**The biaxial strain in the (001) plane at which TiO2 (Pnma) reaches a target minimum direct gap**

The question is which biaxial strain in the (001) plane gives TiO2 (Pnma) a minimum direct gap of 3.13 eV, within 0.01 eV. It is answered by calculations with PBE, carried out in CP2K 2026.2. All crystal structures were relaxed beforehand with PBEsol. Calculations are available only at the following settings: -4.5, -3, -1.5 and 0 %.

The first run, at 0 %, gives 3.33 eV.

The first run was made at a setting at one end of the range, and its value was too high, so only settings on one side remain. The next run therefore uses -3 %, which gives 3.13 eV.

That is close enough to 3.13 eV, and no further runs are made. In total two runs were needed.